The question is which of 9 crystals that contain aluminium has a degree of spin polarisation near the Fermi level of 44 %, within 2 %. I calculated candidates one at a time using PBE in Quantum ESPRESSO.

The mean nearest-neighbour distance of each candidate is already known from earlier calculations, and I list it in the table below.

| candidate | mean nearest-neighbour distance (Å) |
|---|---|
| Y2AlRuO6 (Fm-3m) | 2.028 |
| MnAl2Co (P4/mmm) | 2.510 |
| MnAlInNi (P4/mmm) | 2.624 |
| Mn2Al2GaSi (P4mm) | 2.496 |
| MnAlNi (P6_3/mmc) | 2.448 |
| Mn3Al3Rh2 (P-6m2) | 2.516 |
| Mn3AlC (Pm-3m) | 2.059 |
| Al2CoPt (P4/mmm) | 2.546 |
| TiAlP2 (P-4m2) | 2.402 |

For crystals that contain aluminium, earlier results point to a pattern: a larger mean nearest-neighbour distance usually comes with a lower degree of spin polarisation near the Fermi level. That is what I went by here.

I started with Al2CoPt, which gives 21 %.

To bring the value up I chose TiAlP2, with a smaller mean nearest-neighbour distance (2.402 Å). It gives 67 %.

Drawing a straight line through the last two results points to a mean nearest-neighbour distance near 2.474 Å. I ran Mn2Al2GaSi, with 2.496 Å, and got 3 %.

Linear estimate: mean nearest-neighbour distance of about 2.436 Å. Nearest candidate left: MnAlNi (2.448 Å), result 43 %.

This crystal is the match, and the search is finished after four runs.